Screening crystals of space group Fm-3m for a target band gap

Which of 10 crystals of space group Fm-3m has a band gap of 2.44 eV, within 0.10 eV, is determined by calculating the band gap of one candidate at a time with RPBE in Quantum ESPRESSO. Structural relaxation preceded the calculations and was carried out with PBEsol. The candidates and their known mean atomic mass are listed below.

| candidate | mean atomic mass (u) |
|---|---|
| Na2LiAlF6 | 19 |
| Fe3Si | 49 |
| GaFe3 | 59 |
| Cs2LiBiBr6 | 96 |
| Ba2MnWO6 | 61 |
| Fe3Pb | 94 |
| Na2LiTlF6 | 37 |
| YSn3 | 111 |
| Sr2MnWO6 | 51 |
| Sr2ZrTiO6 | 41 |

Earlier results show that for crystals of space group Fm-3m the band gap is mostly smaller when the mean atomic mass is higher. The choice of candidates follows this trend.

1. For the first candidate, Na2LiTlF6, the band gap comes out as 3.58 eV.
2. With the value too high, the next choice is Sr2MnWO6, whose mean atomic mass of 51 u is higher. The calculation gives 0.00 eV.
3. A linear estimate from the last two results puts the target near a mean atomic mass of 41 u. The nearest remaining candidate is Sr2ZrTiO6 (41 u), which yields 2.55 eV.
4. Joining the two latest results by a straight line gives a mean atomic mass of roughly 41 u for the target. Among those left, Fe3Si, with 49 u, lies nearest. Its result is 0.00 eV.

With a target of 2.44 eV, the search yields no match after four runs. The results and the guiding rule indicate a mean atomic mass between 41 u and 49 u for the wanted crystal, but the untried candidates all lie outside this interval. The result nearest to it was that of Sr2ZrTiO6, 2.55 eV.